Target: volume per atom of In3Co (P4_2/mnm) equal to 18.70 Å³ ± 0.10 Å³, varying the pressure. Method: PBEsol, run in the unnamed code. The set of permitted settings is restricted to -2, -1, 0, 0.3, 0.7, 1.5, 3, 5, 7.5 and 10 GPa.

The search begins at 3 GPa, where the value obtained is 19.42 Å³. Present result: too high. Relevant relation: pressure lowers the volume per atom. Next setting: 5 GPa. Result at 5 GPa: 19.05 Å³. A straight line through the last two runs reaches the target at about 6.89 GPa. The nearest available setting is 7.5 GPa, which gives 18.65 Å³. The result lies within the tolerance, so the search ends here.